Among 12 crystals of three elements, we look for one with a minimum direct gap of 0.89 eV, within 0.20 eV. Each candidate is calculated in turn with PBEsol in FLEUR. Before these calculations, the crystal structures had been relaxed with r2SCAN. The candidates and their known mean atomic masses are as follows.

| candidate | structure | mean atomic mass (u) |
|---|---|---|
| LaLuO3 | P3m1 | 72.4 |
| MgHgTe2 | P3m1 | 120.0 |
| CdPbTe2 | P3m1 | 143.7 |
| Al2AsP | Pmn2_1 | 40.0 |
| Li3ICl2 | I4/mmm | 36.4 |
| GeSn3O8 | Cmmm | 46.4 |
| ZnGeO3 | R-3 | 37.2 |
| ZrSF2 | P4/mmm | 40.3 |
| CdPbSe2 | P3m1 | 119.4 |
| Cd2TeSe | P-4m2 | 107.8 |
| Na2PtH6 | Fm-3m | 27.5 |
| LiZnAs | half-Heusler | 49.1 |

Earlier results for crystals of three elements show that those with a higher mean atomic mass mostly have a smaller minimum direct gap. This guides the choice among the candidates.

We begin with MgHgTe2. Its minimum direct gap comes out as 0.23 eV. To raise the result, we choose Cd2TeSe, whose mean atomic mass of 107.8 u is lower. The calculation gives 0.34 eV. Based on a straight line through the last two values, the target lies at a mean atomic mass of approximately 46.8 u. The closest candidate not yet calculated is GeSn3O8, at 46.4 u, and its result is 0.98 eV. The search stops here, since this crystal meets the requirement. It took three runs.